Finding the share of Ti replaced by Ta that gives TiB2 (P6/mmm) the transverse speed of sound we want

We now use Quantum ESPRESSO 7.5 and PBEsol to find out at what share of Ti replaced by Ta the transverse speed of sound of TiB2 (P6/mmm) comes to 4.01 km/s, allowing a tolerance of 0.20 km/s. Runs are possible at 0, 33.3, 66.7 and 100 %, and at no other settings in between or beyond these.

Our first calculation is at 33.3 %. The result is 5.97 km/s. The value is too high, but with only one run we do not yet know which direction to take. A second run at 0 % gives 7.67 km/s. A straight line through the last two runs reaches the target at about 72 %. The nearest setting available is 66.7 %, which gives 4.99 km/s. If we draw a straight line through the last two results, it meets the target at roughly 91 %. We therefore run at 100 %, the closest available setting, and get 4.14 km/s. That falls within the tolerance, and the search is complete.

The runs discussed above are collected in the table below, in the order in which they were carried out.

```
share replaced (%)  transverse speed of sound (km/s)
33.3                                            5.97
0                                               7.67
66.7                                            4.99
100                                             4.14
```